# Finding a wanted ionisation energy among films with (100) faces

Which of 14 films with (100) faces has an ionisation energy of 5.43 eV, to within 0.10 eV? We calculate the ionisation energy one candidate at a time with HSE06@PBE in GPAW. The structures used here come from an earlier relaxation with PBEsol. For each candidate the band gap is already known from earlier calculations:

```
candidate,crystal structure,film,band gap (eV)
BaZrS3(100),Pnma,14.2 Å,2.282
Ga5As3P2(100),Imm2,5.9 Å,0.821
Ga2InAs2P(100),Imm2,8.1 Å,1.693
Ga2InP3(100),Imm2,7.9 Å,1.972
CdPb3Te4(100),C2/m,7.3 Å,0.766
TaNO(100),C2/m,6.2 Å,3.834
Ga2O3(100),–,"12 Å, Ga at the surface",3.969
PbClF(100),P4/nmm,8.1 Å,4.909
AlGa2P3(100),I-4m2,7.7 Å,1.996
NbNO(100),I4_1md,7.8 Å,2.915
BaZnAsF(100),P4/nmm,4.2 Å,1.746
GaInN2(100),Pmn2_1,5.0 Å,1.636
Al2InAs3(100),I-4m2,4.1 Å,2.259
MgGe3SnO8(100),–,"10 Å, Sn at the surface",4.557
```

In earlier results for films with (100) faces, a larger band gap usually came with a higher ionisation energy. The search makes use of this.

1. We start with AlGa2P3(100), which gives 5.96 eV.
2. Too high, so we pick a smaller band gap. For GaInN2(100), with 1.636 eV, we get 6.14 eV.
3. This goes against the rule of thumb, since GaInN2(100) moved away from the target. The band gap is clearly not the only factor, and the search goes on. Since the value is too high, we move to Ga5As3P2(100), which has a smaller band gap (0.821 eV). The result is 5.52 eV.

So this is the crystal that matches the target of 5.43 eV, and the search ends.